For GaSb (zinc blende), the share of Ga replaced by Al that gives a transverse speed of sound of 2.21 km/s within 0.02 km/s is determined with PET-OMAD-S, using UPET 0.3.1. The available settings are limited to 0, 25, 50, 75 and 100 %.

A value of 2.63 km/s results from the initial run at 100 %. 75 % was chosen next and gave 2.50 km/s. It was selected because the first run, made at an extreme setting, gave a value that was too high, which leaves only the settings on one side. By linear estimate, the target should be reached at about 19 %. The next run is therefore made at 25 %, which gives 2.27 km/s. The change was in the right direction but too small. A further step to 0 % is made and gives 2.16 km/s. Neither 0 % nor 25 % gives a result within the tolerance, although the target of 2.21 km/s lies between them and no setting exists between the two. The best of them is 0 %, at 2.16 km/s. A straight line between their results meets 2.21 km/s at about 11 %.

The runs are summarized in the following table in order of execution.

```
share replaced (%)  transverse speed of sound (km/s)
100                                             2.63
75                                              2.50
25                                              2.27
0                                               2.16
```